### Locating a crystal of required Young's modulus among crystals of space group Cm that contain phosphorus

Among 9 crystals of space group Cm that contain phosphorus we look for a crystal whose Young's modulus is 100.02 GPa to within 7.00 GPa. Each candidate is calculated separately with PBEsol, using VASP 6.6.1. The volume per atom of each candidate is known from earlier calculations and is listed below.

| candidate | volume per atom (Å³) |
|---|---|
| Al2GaSbP2 | 22.920 |
| AlGa2In2P5 | 22.128 |
| Ga5As3P2 | 21.588 |
| Ga4InAs2P3 | 22.073 |
| B3SbAsP | 14.163 |
| Al5Sb2As2P | 24.743 |
| TaNb3As2P2 | 16.318 |
| Al2InSbP2 | 24.625 |
| Al6Sb3AsP2 | 25.082 |

For crystals of space group Cm that contain phosphorus, earlier results suggest that a larger volume per atom usually comes with a lower Young's modulus, so the choice follows that trend.

The calculation for B3SbAsP, the first candidate, gives a Young's modulus of 275.87 GPa. The result is above the target. The next candidate should have a larger volume per atom, and Al2GaSbP2 (volume per atom 22.920 Å³) gives 101.82 GPa. This matches the target of 100.02 GPa within the tolerance. The crystal sought has been found.